At which pressure does the Poisson's ratio of Li3Sb (Fm-3m) come to 0.198? The tolerance is 0.001. Runs are done with PBEsol in Quantum ESPRESSO. Calculations can be done for 0, 1.5, 3 and 4.5 GPa and for no other settings.

Starting point: 0 GPa. Result: 0.178.
An extreme setting was used for the first run. The value it gave was too low. The search can only move one way from there. 1.5 GPa came next. It gave 0.188.
The last two points on a straight line give about 3.0 GPa for the target. The run goes to 3 GPa, the nearest option, and gives 0.198.
This is within the tolerance. The search ends here.